Finding a crystal with the wanted minimum direct gap among crystals that contain sulfur

The goal is a minimum direct gap of 1.808 eV, within 0.100 eV, among 10 crystals that contain sulfur. We calculate candidates one by one with LDA in FLEUR. The crystal structures used here are relaxed beforehand with PBE. The known mean atomic mass of every candidate appears in the following table.

| candidate | mean atomic mass (u) |
|---|---|
| HgPbS2 (P-4m2) | 117.98 |
| PbS (rock salt) | 119.63 |
| Cu3AuSO (R3m) | 72.61 |
| Hf2SN2 (P-3m1) | 83.41 |
| MgS (rock salt) | 28.18 |
| KYTeS (R3m) | 71.92 |
| CaS (rock salt) | 36.07 |
| KYS2 (R-3m) | 48.03 |
| KLuTeS (R3m) | 93.43 |
| Cd2TeS (P-4m2) | 96.12 |

Among crystals that contain sulfur, a higher mean atomic mass mostly goes with a smaller minimum direct gap, according to earlier results. This guides which candidate we try. First comes CaS, with a result of 2.990 eV. Since the value is too high, we try KYTeS, which has a higher mean atomic mass (71.92 u). It gives 2.022 eV. From the last two points, a straight line gave about 79.85 u for the mean atomic mass at the target. Hf2SN2, with 83.41 u, was nearest among those left and gave 1.848 eV. This crystal meets the target of 1.808 eV, so the search ends after three runs.